The task was to find the pressure that brought the mean nearest-neighbour distance of B2TeS2 (I4_1md) to 1.9801 Å, within 0.0010 Å. Each run was a PBEsol calculation done in GPAW 26.7.0. We restricted ourselves to 0, 1.5, 3 and 4.5 GPa, because no calculations could be carried out at any other setting.

We started at 0 GPa and got 1.9887 Å.

We were too high at this stage. Since pressure usually brings the atoms closer together, we moved to 3 GPa, on the side that should correct this. That run gave 1.9724 Å.

Using a linear estimate from the last two runs, we expected the target at about 1.6 GPa. The run at 1.5 GPa, the nearest available setting, gave 1.9802 Å.

That was close enough, and the search ended here.